Calculations with PET-OMat-S in UPET were made, one candidate at a time, to find which of 14 crystals of space group Cm had a volume per atom of 23.37 Å³ within 0.70 Å³. Each candidate's mean atomic mass, known beforehand, is given in the table below.

| candidate | mean atomic mass (u) |
|---|---|
| Ag2As2Se3S3 | 70 |
| Al2In4Sb3As3 | 92 |
| Ga8In2Sb5As5 | 89 |
| HfFe5Ge2Sn2 | 84 |
| CoNi4Pt2RuSi8 | 63 |
| Ga3Sn | 82 |
| MgZnCd6Se5S3 | 78 |
| Ga2In2Te5S | 104 |
| Mg5SeS4 | 33 |
| Ta2Nb2SbAs4P3 | 89 |
| Si3GeC | 34 |
| Fe2BiSbO6 | 54 |
| VZn2AsO7 | 34 |
| Ni3RhRu | 76 |

Earlier results for crystals of space group Cm showed that those with a higher mean atomic mass mostly had a larger volume per atom. This guided the choice of candidates.

1. Fe2BiSbO6 came first and gave a volume per atom of 14.36 Å³.
2. Too low, so the search moved to a higher mean atomic mass, choosing Ga3Sn at 82 u. It gave 23.09 Å³.

This was the crystal that was sought, and the search stopped after two runs.